The aim is to find, among 11 films that contain cadmium, a crystal whose ionisation energy is 5.12 eV within 0.04 eV. Each candidate is calculated in turn with PBEsol in VASP 6.6.1.

For each candidate, the band gap has been calculated before. These values are summarised in the table that follows.

| candidate | crystal structure | film | band gap (eV) |
|---|---|---|---|
| Cd4HgS5(11-20) | R3m | 8.3 Å | 1.4 |
| Mg3Cd2O5(010) | Immm | 4.4 Å | 1.7 |
| Cd4HgTe5(100) | I-4 | 10.3 Å | 1.0 |
| Cd2PCl(11-20) | P3m1 | 4.3 Å | 2.0 |
| MgCdSeS(11-20) | P3m1 | 10.4 Å | 2.0 |
| CdBiS2Br(010) | C2/m | 4.0 Å | 2.3 |
| MgCd3S4(010) | P2_1/m | 3.8 Å | 1.2 |
| Zn3Cd2S5(11-20) | R3m | 3.9 Å | 2.6 |
| CdHg2Te3(010) | Imm2 | 13.8 Å | 0.6 |
| MgZn3CdSe5(100) | Imm2 | 4.1 Å | 2.2 |
| Cd2SnTeSe2(11-20) | P-3m1 | 4.2 Å | 1.3 |

For films that contain cadmium, earlier results link the band gap to the ionisation energy. Those with a larger band gap mostly have a higher ionisation energy. The search makes use of this trend. For MgCd3S4(010), the first candidate, the ionisation energy is 5.47 eV. The value lies above the target. The next choice is CdHg2Te3(010), with a smaller band gap of 0.6 eV. It gives 5.03 eV. The result is below the target. A larger band gap is chosen next: Cd4HgTe5(100), with 1.0 eV, which gives 5.15 eV. This crystal meets the target within the tolerance. The search is complete.